# Which biaxial strain in the (0001) plane gives ZrTiSe2S2 (P3m1) the volume per atom we want?

At which biaxial strain in the (0001) plane does the volume per atom of ZrTiSe2S2 (P3m1) reach 20.241 Å³, within 0.040 Å³? I answer this with PBE+D3(BJ) calculations in GPAW. For this exercise, runs are possible at -3, -2, -1 and 0 % only.

At 0 %, the first result is 21.087 Å³. The value so far is too high. Since stretching a crystal usually gives it more volume, I know which side to search on, and I try -2 % next. It gives 20.532 Å³. According to a linear estimate from the last two runs, about -3.0 % should hit the target. The nearest available choice is -3 %. It yields 20.230 Å³. This is within the tolerance of the target, so I stop here after three runs.

All runs from this section appear in the table below, in the same order as I made them.

```
strain (%),volume per atom (Å³)
0,21.087
-2,20.532
-3,20.230
```